### Selecting a crystal by band gap from a set of crystals that contain boron

We want to find, among 12 crystals that contain boron, a crystal with a band gap of 1.667 eV, allowing 0.090 eV either way. The band gap is calculated one candidate after another with rev-vdW-DF2 in Quantum ESPRESSO 7.5. Earlier calculations give the mean nearest-neighbour distance of each candidate, as listed in the table below.

```
candidate          mean nearest-neighbour distance (Å)
B3SbN2 (P-6m2)                                  1.8062
GaBN2 (Pmm2)                                    1.5477
ScBN2 (P3m1)                                    1.8192
BAs (Fmm2)                                      1.9568
InB5N6 (P-62m)                                  1.5207
B2SbN3 (R-3c)                                   1.5955
B2PN (Amm2)                                     1.5618
Al2B2SbN3 (P-6m2)                               2.1704
InBAsN (Amm2)                                   1.7358
InBN2 (P-6m2)                                   1.8754
AlBN2 (P-3m1)                                   1.6628
B3AsN2 (R32)                                    1.5556
```

Earlier results for crystals that contain boron show that mean nearest-neighbour distance and band gap mostly move in opposite directions, so that a larger mean nearest-neighbour distance tends to go with a smaller value of band gap. We use this to guide the choice among the candidates.

1. Beginning with B3SbN2, we find 0.000 eV.
2. That falls short, so we pick a candidate with a smaller mean nearest-neighbour distance, namely InB5N6 (1.5207 Å), which yields 3.186 eV.
3. From a linear estimate through the last two results, the target should lie at a mean nearest-neighbour distance near 1.6568 Å. Of the candidates still open, AlBN2 at 1.6628 Å is nearest. It gives 2.003 eV.
4. Joining the last two results by a straight line, we expect the target near a mean nearest-neighbour distance of 1.7032 Å. The closest remaining candidate is InBAsN, at 1.7358 Å, which yields 0.746 eV.

Having completed four runs, we can state the outcome of the exercise. The rule of the search, read against the results obtained, requires a mean nearest-neighbour distance between 1.6628 Å and 1.7358 Å if the crystal is to reach 1.667 eV. Since none of the remaining candidates has a mean nearest-neighbour distance in that range, the search stops here without a match, the nearest result being 2.003 eV for AlBN2.